**Finding the strain along [001] under uniaxial stress for a set band gap in Si (I-43m)**

At which strain along [001] under uniaxial stress does the band gap of Si (I-43m) come to 1.122 eV, within 0.010 eV? Calculations with LDA in GPAW 26.7.0 answer this. Only the settings 0, +1.2, +2.4 and +3.6 % are available for this search.

At 0 %, the first calculation gives 1.196 eV. The first result, from a setting at the end of the range, lies above the target. The remaining settings all lie on one side, and the search picks +1.2 % from them. This run returns 1.127 eV. With this result inside the tolerance, the search concludes after two runs.